Out of 10 point defects in crystals that contain titanium, we wanted the one whose substitution energy is 0.99 eV, give or take 0.20 eV. Each candidate was calculated in turn with r2SCAN, using GPAW 26.7.0. Here is the distance to the site's neighbours of each candidate, taken from earlier calculations:

```
candidate   crystal structure                      defect  mean distance to neighbours (Å)
TiH2                 fluorite   W-doped, cell of 48 atoms                           1.8733
TiAl3                  I4/mmm  Hf-doped, cell of 36 atoms                           2.8562
Ti3Al                P6_3/mmc  Ga-doped, cell of 24 atoms                           2.8450
Ti3Au                   Pm-3n  Pt-doped, cell of 32 atoms                           2.8137
Ti                        fcc  Ta-doped, cell of 27 atoms                           2.9134
Ba2TiSnO6               Fm-3m  Pb-doped, cell of 40 atoms                           2.1435
Ti3NbO8                  Pmm2  Bi-doped, cell of 24 atoms                           2.2473
ZrTiPt2Si2             Pmn2_1  Sn-doped, cell of 24 atoms                           2.7580
TiO2                    Fd-3m  Ge-doped, cell of 24 atoms                           1.7450
TiB2                   P6/mmm   V-doped, cell of 24 atoms                           2.3571
```

Among point defects in crystals that contain titanium, a larger distance to the site's neighbours has mostly gone with a lower substitution energy in earlier results. I used that to guide the choice.

For the first run I took Pb-doped Ba2TiSnO6, and the result is 2.81 eV.

The value is too high. Going to a larger distance to the site's neighbours leads to V-doped TiB2 at 2.3571 Å, which gives 1.10 eV.

At 1.10 eV, the result for V-doped TiB2 is within the tolerance, and the search stops after two runs.